Problem: at which biaxial strain in the (100) plane does the volume per atom of NbGaSe4 (P2/m) reach 22.233 Å³, to within 0.020 Å³? We answer this with PBE+D3(BJ) calculations in VASP. Keep in mind that calculations are available only at -0.8, 0, +0.8 and +1.6 %, so the answer has to be one of these settings.

The calculation at 0 % comes out at 22.081 Å³.

So far the result is too low. Recall that stretching a crystal usually gives it more volume. Following that, we try +0.8 % next and obtain 22.234 Å³.

This is within the tolerance, so the search stops here.

An interpolation between the calculated points puts the exact value of 22.233 Å³ at roughly +0.795 %.